# Screening films that contain zinc for a given ionisation energy

Which of these 15 films that contain zinc comes to an ionisation energy of 6.216 eV, within 0.060 eV? Each is calculated in turn with HSE06@PBE using GPAW. A relaxation with PBE preceded these calculations and fixed the structures. For each candidate, the band gap is already known from previous calculations:

```
candidate             crystal structure                     film  band gap (eV)
Mg2Zn3SnSe3S3(10-10)               P31m                   18.1 Å           1.93
ZnO(110)                              –  10 Å, Zn at the surface           2.70
ZnGeP2(110)                       I-42d                    3.9 Å           2.04
Zn3SeS2(10-10)                        –  10 Å, Se at the surface           2.76
ZnCdO2(11-20)                      P3m1                    3.4 Å           2.92
Mg2ZnO3(100)                       C2/m                   12.8 Å           4.14
ZnTe(110)                   zinc blende                   10.9 Å           2.40
MgZnS2(001)                           –  10 Å, Zn at the surface           1.20
ZnCd2SeS2(11-20)                   P3m1                    8.3 Å           2.57
Zn2CdTe3(11-20)                    P3m1                    4.5 Å           2.90
ZnSiP2(110)                       I-42d                    9.6 Å           1.67
Zn3CdHg2Se6(010)                     Cm                   12.7 Å           1.63
ZnCdHg2S4(010)                       Cm                    4.1 Å           2.59
Mg3Zn2O5(0001)                        –  11 Å, Zn at the surface           3.63
ZnSiN2(11-20)                       R3m                    9.2 Å           2.46
```

For films that contain zinc, previous calculations show a trend: the band gap and the ionisation energy mostly rise together. A larger band gap therefore suggests a higher ionisation energy. The calculation for ZnSiN2(11-20), the first candidate, gives 6.410 eV. This is too high, so a crystal with a smaller band gap is next: ZnGeP2(110), with 2.04 eV. It gives 6.205 eV. The search stops here, since this crystal meets the requirement. It took two runs.